# Among crystals that contain zinc: a crystal with a specified band gap

One candidate at a time, the band gap of 15 crystals that contain zinc is calculated with LDA in CP2K until one comes to 2.165 eV within 0.090 eV. The crystal structures had been relaxed beforehand with PBE.

The mean atomic mass of each candidate is already known and is listed below.

<table>
<tr><th>candidate</th><th>structure</th><th>mean atomic mass (u)</th></tr>
<tr><td>LaZnTlMoO6</td><td>F-43m</td><td>60.06</td></tr>
<tr><td>MnZnTe2</td><td>C2/m</td><td>93.88</td></tr>
<tr><td>MgZnAg6</td><td>P4/mmm</td><td>92.11</td></tr>
<tr><td>ZnNiSn8</td><td>C222</td><td>107.38</td></tr>
<tr><td>MgZnCdO3</td><td>Cm</td><td>41.68</td></tr>
<tr><td>MgZn4Se4S</td><td>R3m</td><td>63.38</td></tr>
<tr><td>Zn2Sn2TeSe3</td><td>Pmmm</td><td>91.59</td></tr>
<tr><td>MgZn4O5</td><td>I-4m2</td><td>36.58</td></tr>
<tr><td>MgZnTe2</td><td>Pmc2_1</td><td>86.22</td></tr>
<tr><td>ZnAlAg6</td><td>P4/mmm</td><td>92.45</td></tr>
<tr><td>Zn4B3SbO10</td><td>Cm</td><td>31.98</td></tr>
<tr><td>MnZnS2</td><td>P3m1</td><td>46.11</td></tr>
<tr><td>LaZnNi</td><td>P-62m</td><td>87.66</td></tr>
<tr><td>MnZnSeS</td><td>Cm</td><td>57.84</td></tr>
<tr><td>Cs2CaZnBr6</td><td>Fm-3m</td><td>85.07</td></tr>
</table>

Earlier results suggest that, within crystals that contain zinc, the band gap is mostly smaller where the mean atomic mass is higher. This informs the next choice.

The search starts with MgZn4O5, which gives 0.887 eV. The result falls short, so a lower mean atomic mass is tried: Zn4B3SbO10, at 31.98 u, gives 2.227 eV. This crystal is the one sought, and the search ends.